### Screening crystals that contain cadmium for a specified elastic constant C33

Candidates: 10 crystals that contain cadmium. Target: an elastic constant C33 of 226.15 GPa, within 6.00 GPa. Method r2SCAN, code unnamed, one candidate per run.

The table lists the formation energy of every candidate, taken from earlier calculations.

| candidate | structure | formation energy (eV/atom) |
|---|---|---|
| HfCdO3 | R3c | -2.76 |
| La2MnCdO6 | R-3 | -2.78 |
| Mg2Cd2TeSe3 | P3m1 | -1.01 |
| Cd4SeS3 | P3m1 | -0.81 |
| Ga2CdO4 | I-4 | -1.79 |
| CdSnO3 | R3c | -1.63 |
| CdHgTeS | P-4m2 | -0.42 |
| Cd2AsH | P4/mmm | 0.14 |
| CdTe | wurtzite | -0.56 |
| MgCd3Se2S2 | P3m1 | -0.99 |

Trend from earlier results, limited to crystals that contain cadmium: higher formation energy, mostly lower elastic constant C33. Candidates are picked accordingly.

First calculated: MgCd3Se2S2, at 90.19 GPa.

Too low. The next choice is La2MnCdO6, whose formation energy is lower at -2.78 eV/atom. It yields 235.12 GPa.

From the last two points, a linear estimate points to a formation energy of roughly -2.67 eV/atom. HfCdO3, with -2.76 eV/atom, is the nearest candidate left. Its result is 229.82 GPa.

This is the crystal that was looked for, after three runs.